The aim was to find the biaxial strain in the (0001) plane at which the minimum optical phonon frequency of Ni (hcp) reached 139.4 cm⁻¹, within 0.8 cm⁻¹. Each run was a PET-OMat-S calculation in UPET. Only -1.5, 0, +1.5 and +3 % were available as settings for the runs.

The search began at +1.5 %, which gave 134.3 cm⁻¹. The value was below the target. With only one run the direction was unknown, so a second run followed at -1.5 %, giving 123.6 cm⁻¹. A linear estimate from the last two runs put the target at about +2.9 %, so the next run was at +3 %, the closest setting available. It gave 139.3 cm⁻¹. That value was close enough to 139.4 cm⁻¹, and the search stopped there, having taken three runs.